Which of the films that contain titanium has the wanted density of states near the Fermi level

Which crystal, of 14 films that contain titanium, reaches a density of states near the Fermi level of 1.174 states/eV per atom, within 0.040 states/eV per atom? Candidates are calculated singly with PBE in Quantum ESPRESSO.

Each candidate's mean nearest-neighbour distance is already known from earlier calculations, as listed below.

```
candidate       crystal structure                     film  mean nearest-neighbour distance (Å)
TiNb2C3(010)                 Immm                    8.9 Å                                2.130
Zr2Ti3N5(100)                C2/m                   18.0 Å                                2.095
TiSi(100)                    Cmmm                    3.6 Å                                2.666
Ti3Nb(100)                 I4/mmm                    8.0 Å                                2.729
TiC(110)                rock salt                    4.6 Å                                2.128
Ti4CN(100)                   C2/m                    8.9 Å                                2.077
Ti4Ta(10-10)                    –  13 Å, Ta at the surface                                2.810
Ti3Al2Cu(001)                P2/m                    6.8 Å                                2.619
Zr2TiNbN4(010)               C2/m                    7.9 Å                                2.098
TiVC2(11-20)                 R-3m                    7.5 Å                                2.025
TiPdGe(10-10)               P-62m                    3.8 Å                                2.574
HfTi2CN2(010)                Immm                    8.9 Å                                2.119
TiAu3(100)                 I4/mmm                    8.5 Å                                2.778
TiIn(11-20)               WC type                    9.3 Å                                2.810
```

Among films that contain titanium, a larger mean nearest-neighbour distance has mostly gone with a higher density of states near the Fermi level in earlier results. The choice follows this trend.

The search starts with Ti4Ta(10-10), which gives 1.417 states/eV per atom. That is too high, so the next candidate has a smaller mean nearest-neighbour distance: TiSi(100), at 2.666 Å. It gives 1.158 states/eV per atom. The result lies within the tolerance, so this is the crystal being sought.